### Searching crystals that contain boron for a wanted band gap

The aim is to find, among 12 crystals that contain boron, one with a band gap of 0.745 eV, within 0.100 eV. We calculate the band gap for one candidate at a time with PBE in GPAW. Before these calculations, all structures had been relaxed with r2SCAN. We already have the mean atomic mass for all candidates, as shown here:

```json
[
  {"candidate": "AlB2PN2 (I-4m2)", "mean atomic mass (u)": 17.93},
  {"candidate": "BNO4 (P3_121)", "mean atomic mass (u)": 14.80},
  {"candidate": "K3Ta3B2O12 (P-62m)", "mean atomic mass (u)": 43.69},
  {"candidate": "B3Sb2As (I-4m2)", "mean atomic mass (u)": 58.48},
  {"candidate": "InBSb2 (P-4m2)", "mean atomic mass (u)": 92.29},
  {"candidate": "In2BSb3 (Imm2)", "mean atomic mass (u)": 100.95},
  {"candidate": "B6O (R-3m)", "mean atomic mass (u)": 11.55},
  {"candidate": "K3Nb3B2O12 (P-62m)", "mean atomic mass (u)": 30.48},
  {"candidate": "Ta5B6 (Cmmm)", "mean atomic mass (u)": 88.15},
  {"candidate": "AlGaBAs3 (P3m1)", "mean atomic mass (u)": 55.38},
  {"candidate": "B2PN (P3m1)", "mean atomic mass (u)": 16.65},
  {"candidate": "AlIn2BSb2As2 (Amm2)", "mean atomic mass (u)": 82.60}
]
```

For crystals that contain boron, earlier results point to a rule: a higher mean atomic mass usually means a smaller band gap. That guides the choice of candidates.

We start with Ta5B6, which gives 0.000 eV. That is too low, so next comes a crystal with a lower mean atomic mass: AlIn2BSb2As2, at 82.60 u. It gives 0.000 eV. The result is below the target, so the next candidate should have a lower mean atomic mass. B3Sb2As, with 58.48 u, comes out at 0.715 eV. This is the crystal the search was after, found after three runs.